## Finding the share of Zn replaced by Mg at which ZnAlSbTe (R3m) reaches a target transverse speed of sound

The transverse speed of sound of ZnAlSbTe (R3m) depends on the share of Zn replaced by Mg. Using PBEsol in VASP, we search for the setting that brings it to 2.15 km/s, within 0.01 km/s. The setup permits calculations at 0, 33.3, 66.7 and 100 %, and no other values can be chosen.

Starting at 0 %, the value comes out as 2.30 km/s.

An initial value above the target, obtained at the limit of the range, left settings on only one side to try. Next was 33.3 %: 2.25 km/s.

From the last two runs, a linear estimate gives about 100 %. The next run is made at 100 %, the setting closest to it, with the result 2.15 km/s.

This agrees with the target of 2.15 km/s within the tolerance, which concludes the search after three runs.